Shear modulus as a selection criterion within crystals that contain niobium

Among 15 crystals that contain niobium, which has a shear modulus of 63.8 GPa, within 4.0 GPa? To find out, we calculated the shear modulus of one candidate at a time with PET-OMat-S in UPET. Below, the candidates are listed together with their formation energy from earlier calculations.

| candidate | structure | formation energy (eV/atom) |
|---|---|---|
| ScNbNi2 | Pm | −0.29 |
| ScNbSi2 | Amm2 | −0.38 |
| TaNbP2 | Pc | −0.96 |
| HfTaNbN3 | P3m1 | −1.23 |
| TiNbN2 | P-6m2 | −1.34 |
| Nb6SiPb | Pm-3 | −0.09 |
| ZrHfNbNiSi4 | Pm | −0.55 |
| ZrTi3NbN5 | I4mm | −1.58 |
| Zr2Hf2NbN5 | Cm | −1.66 |
| TaNbRu2 | P4/mmm | −0.26 |
| Ta2NbCo9 | P-3m1 | −0.21 |
| Zr2NbGe6 | C222 | −0.48 |
| Ti3Nb3SiGe2 | P-62m | −0.63 |
| Nb4Cr2C3 | P-3m1 | −0.29 |
| Ta2Nb2V2C5N | Pm | −0.21 |

Among crystals that contain niobium, a higher formation energy mostly goes with a lower shear modulus, according to earlier results. This guides which candidate to try next.

The search begins with HfTaNbN3. Its shear modulus is 83.4 GPa.

This is too high, so the next candidate should have a higher formation energy. We chose TaNbP2, with a formation energy of −0.96 eV/atom, which gives 111.7 GPa.

With TaNbP2, the result went the wrong way, which means the formation energy is not all that counts. We nevertheless continue the search. Since the result is too high, we moved to a higher formation energy and calculated ScNbNi2 (−0.29 eV/atom), obtaining 37.0 GPa.

From the last two results, a straight line suggests a formation energy of about −0.53 eV/atom. The nearest candidate still available is ZrHfNbNiSi4, with −0.55 eV/atom, and its result is 62.9 GPa.

This crystal is the one we were looking for, and the search ends here.